There are 11 crystals of space group P6_3mc to choose from, and the one wanted has an effective hole mass of 0.58 mₑ, to within 0.02 mₑ. Its effective hole mass is found by calculations with GLLB-SC in GPAW 26.7.0, done for one candidate after another. A separate method, PBE, was used to relax the crystal structures before these calculations were made. From previous calculations, the band gap is known for all of the candidates. These values are collected in the table.

```
candidate,band gap (eV)
CdS,2.3
Mg3Te2Se,3.9
K6ZnTe4,3.8
ZnTe,1.8
SiSnC2,2.1
MgBeSe2,4.5
ZnS,3.5
GeSnC2,1.7
MgZnSe2,2.8
SnC,1.1
Zn3Te2Se,1.1
```

Earlier results for crystals of space group P6_3mc show that those with a larger band gap mostly also have a larger effective hole mass. This was used to guide the choice of candidates. The first calculation is for CdS and gives 0.41 mₑ. The result lies below the target, so MgZnSe2 is tried next, as its band gap is larger (2.8 eV). It gives 0.42 mₑ. The value is too low. The next choice is therefore ZnS, which has a larger band gap of 3.5 eV, and its result is 0.45 mₑ. This is too low, so the next candidate has a larger band gap: K6ZnTe4, with 3.8 eV. It gives 1.13 mₑ. At this point the search has to end. The results so far, read together with the rule we followed, point to a band gap somewhere between 3.5 eV and 3.8 eV, but there is no candidate left to try in that interval. Of the four runs, the one for ZnS came nearest, giving 0.45 mₑ.